Aim: find among 15 cadmium-doped crystals one whose change in volume per atom is 1.101 %, within 0.200 %. Candidates are run one by one with PET-OMat-S in UPET. For each candidate, the distance to the site's neighbours from previous calculations is listed below.

<table>
<tr><th>candidate</th><th>crystal structure</th><th>defect</th><th>mean distance to neighbours (Å)</th></tr>
<tr><td>ScGaCu2O4</td><td>P-3m1</td><td>Cd-doped, cell of 32 atoms</td><td>2.2577</td></tr>
<tr><td>InAg6Sn</td><td>P4/mmm</td><td>Cd-doped, cell of 32 atoms</td><td>2.9916</td></tr>
<tr><td>In3AsP2</td><td>P3m1</td><td>Cd-doped, cell of 24 atoms</td><td>2.6169</td></tr>
<tr><td>InBP2</td><td>P3m1</td><td>Cd-doped, cell of 36 atoms</td><td>2.4992</td></tr>
<tr><td>SnSe</td><td>rock salt</td><td>Cd-doped, cell of 32 atoms</td><td>2.9620</td></tr>
<tr><td>MgCuP</td><td>Pnma</td><td>Cd-doped, cell of 24 atoms</td><td>2.6057</td></tr>
<tr><td>NaMo3S3</td><td>P6_3/m</td><td>Cd-doped, cell of 28 atoms</td><td>3.3402</td></tr>
<tr><td>ZnAl2</td><td>P-3m1</td><td>Cd-doped, cell of 24 atoms</td><td>2.9078</td></tr>
<tr><td>Al10WMo</td><td>P312</td><td>Cd-doped, cell of 48 atoms</td><td>2.8399</td></tr>
<tr><td>Cu8Ag3AuSn4</td><td>Cm</td><td>Cd-doped, cell of 32 atoms</td><td>2.8963</td></tr>
<tr><td>ReSi</td><td>P2_13</td><td>Cd-doped, cell of 32 atoms</td><td>2.8168</td></tr>
<tr><td>In3TlN4</td><td>P3m1</td><td>Cd-doped, cell of 32 atoms</td><td>2.2678</td></tr>
<tr><td>ScAl3N4</td><td>P3m1</td><td>Cd-doped, cell of 32 atoms</td><td>2.1973</td></tr>
<tr><td>InCuSe2</td><td>I-42d</td><td>Cd-doped, cell of 32 atoms</td><td>2.6662</td></tr>
<tr><td>Ta2O5</td><td>C2/c</td><td>Cd-doped, cell of 28 atoms</td><td>2.2268</td></tr>
</table>

For cadmium-doped crystals, earlier data show a smaller change in volume per atom mostly accompanying a larger distance to the site's neighbours. That trend informs which candidate comes next.

1. The calculation for Cd-doped Ta2O5, the first candidate, gives 3.677 %.
2. That is too high, so a crystal with a larger distance to the site's neighbours is next: Cd-doped ReSi, whose distance to the site's neighbours is 2.8168 Å. It gives 1.217 %.

This crystal is the one sought, and the search ends.